At which biaxial strain in the (0001) plane does the mean nearest-neighbour distance of TiPbSe2S2 (P3m1) reach 2.628 Å, within 0.001 Å? This is determined by calculations with rev-vdW-DF2 in CP2K. No settings other than -0.75, 0, +0.75 and +1.5 % were considered in the calculations.

The search is started at +0.75 %, where 2.640 Å is obtained. The next run used −0.75 %, which gave 2.628 Å. This setting was chosen on the side indicated by physics, since stretching a crystal usually moves its atoms apart and the preceding value was too high. The target 2.628 Å is thereby reached within the tolerance, and no further runs were made.